At which biaxial strain in the (11-20) plane does the band gap of Al2SbP (R3m) come to 0.15 eV, within 0.01 eV? The search answers this with PW91 calculations in GPAW 26.7.0. The structures used here come from an earlier relaxation with PBEsol. Calculations are available only at -2.4, -1.6, -0.8 and 0 %.

A first calculation at 0 % yields 0.42 eV. A value that is too high came from the first run. That run used a setting at the end of the range. The remaining candidates all lie on one side. -0.8 % comes next. The result is 0.38 eV.

Further in the same direction lies -1.6 %. The run there gives 0.30 eV. The last two runs define a straight line. It meets the target at about -3.10 %. The next run is at -2.4 %, the nearest available setting, and gives 0.15 eV. The result at -2.4 %, 0.15 eV, meets the target. No further run is needed.